A bulk modulus of 56.11 GPa, within 3.00 GPa, is sought among 10 crystals of space group P3m1 that contain nitrogen. The bulk modulus of each candidate is obtained separately from a PBE calculation in VASP. Earlier calculations have already provided the formation energy of every candidate, summarised in the table that follows.

```
candidate,formation energy (eV/atom)
Al2BP2N,-0.482
Al2GaAsN2,-0.434
HgSnAsN,0.495
HgSiAsN,0.224
Al2Ga2PN3,-0.646
B3P2N,-0.231
Al2InP2N,-0.261
HgGeAsN,0.420
HgSiSbN,0.374
Al3AsN2,-0.711
```

The choice is guided by earlier results for crystals of space group P3m1 that contain nitrogen, in which the bulk modulus mostly falls as the formation energy rises.

The first candidate is B3P2N, with a calculated bulk modulus of 189.73 GPa.

To bring the result down, a crystal with a higher formation energy is needed, and HgSnAsN, with a formation energy of 0.495 eV/atom, gives 55.52 GPa.

The value is close enough to the target of 56.11 GPa, so the search ends with this crystal.